Finding the biaxial strain in the (001) plane at which TiAlCoCu (P4mm) has a given volume per atom

Find the biaxial strain in the (001) plane for which the volume per atom of TiAlCoCu (P4mm) equals 13.27 Å³, within 0.01 Å³. The calculations use PET-OMat-S and run in UPET. Only the following settings can be computed: -0.8, 0, +0.8 and +1.6 %.

The first setting is +0.8 %. The value there is 13.21 Å³.

We have a value that is too low. It is known that stretching a crystal usually gives it more volume. This points to +1.6 % as the next setting. That run gives 13.27 Å³.

That is within the tolerance, and no further run is needed.